Task: find the biaxial strain in the (001) plane at which AlP (zinc blende) has a volume per atom of 20.389 Å³ ± 0.040 Å³, using PET-MAD-S 1.6 in UPET 0.3.1. The available settings are -1, 0, +1 and +2 %, and no others.

A first calculation at +1 % yields 20.741 Å³. The value so far is too high. Since stretching a crystal usually gives it more volume, the next setting is 0 %, which gives 20.529 Å³. A straight line through the last two results points to roughly −0.7 %. We take −1 %, the nearest setting available, and get 20.312 Å³. Result: no suitable setting. The target 20.389 Å³ falls between the results of the adjacent settings −1 % and 0 %, both outside the tolerance. Best is −1 %, with 20.312 Å³, and a linear estimate gives about −0.6 %.